## ZnTe (zinc blende): finding the right biaxial strain in the (001) plane for a target volume per atom

Here's the question. At what biaxial strain in the (001) plane does the volume per atom of ZnTe (zinc blende) reach 29.044 Å³, within 0.020 Å³? We answer it with PBEsol calculations in SIESTA. Runs are possible at -1, -0.5, 0, +0.5 and +1 %. That's the full list.

At 0 %, the result is 28.814 Å³. That's our starting point.
The last value was too low. We know stretching a crystal usually gives it more volume. That tells us the side to search. +1 % is next, and it gives 29.043 Å³.
That is close enough to 29.044 Å³. The search is done after two runs.